## On the biaxial strain in the (0001) plane required for a given density of Ti2Ga (P6_3/mmc)

The question is at which biaxial strain in the (0001) plane the density of Ti2Ga (P6_3/mmc) reaches 6.496 g/cm³, within 0.020 g/cm³. I approached it with LDA calculations in Quantum ESPRESSO 7.5. The available settings are limited to -4.5, -3, -1.5 and 0 %, so the answer has to be taken from among these.

At 0 %, the calculation gives 6.086 g/cm³. At this point the result is too low. It is known that stretching a crystal usually lowers its density, so the search moves to -3 %. This gives 6.350 g/cm³. Drawing a straight line through the two most recent points puts the target near -4.7 %, so the next run is at -4.5 %, the closest setting available, and it yields 6.488 g/cm³. This agrees with 6.496 g/cm³ within the tolerance, so no further runs are needed.